## Reaching a target maximum zone-centre phonon frequency without LO shift in ZrN (NiAs type) through the biaxial strain in the (0001) plane

The task is to find the biaxial strain in the (0001) plane that gives ZrN (NiAs type) a maximum zone-centre phonon frequency without LO shift of 645.4 cm⁻¹ within 0.6 cm⁻¹. Each run is a PBEsol calculation in VASP. We can run the calculations at -3, -1.5, 0, +1.5 and +3 % and at no other setting.

The first run is at 0 % and gives 640.0 cm⁻¹. That is too low, and one run does not show which way to go, so the second run is at +1.5 %. It gives 636.4 cm⁻¹.

The last step went the wrong way, so the next run is at -1.5 %, on the other side. It gives 645.2 cm⁻¹. This is close enough to 645.4 cm⁻¹, and the search ends after three runs.

All runs mentioned so far are collected below in the order they were run.

| strain (%) | max. phonon at Γ, no LO shift (cm⁻¹) |
|---|---|
| 0 | 640.0 |
| 1.5 | 636.4 |
| -1.5 | 645.2 |